The task is to find the share of Mo replaced by Ta that gives ReMo3Te4S4 (Pm) a lattice parameter b of 3.3302 Å. The result may differ from the target by 0.0060 Å. Each run uses PBE+D3(BJ) in GPAW 26.7.0. We can run calculations at the following settings only: 0, 33.3, 66.7 and 100 %.

At 66.7 %, the first run gives 3.3713 Å.
The first value lies above the target. One run cannot tell which way to move. A second run at 33.3 % gives 3.3336 Å.
This is within the tolerance of the target. The search stops here.